Tuning the strain along [001] under uniaxial stress to reach a chosen volume per atom in Ga3SbAsP (Imm2)

The goal is a volume per atom of 23.60 Å³ for Ga3SbAsP (Imm2), within 0.02 Å³. We look for the strain along [001] under uniaxial stress that gives it. The runs use PBEsol in VASP 6.6.1. Nothing between the listed points is computed. The available settings are -1.2, 0, +1.2 and +2.4 %.

At +1.2 %, the first run gives 23.71 Å³.

The value came out too high. What we know is that stretching a crystal usually gives it more volume. So 0 % is the sensible next step. It gives 23.59 Å³.

This is close enough to 23.60 Å³. We are done, after two runs.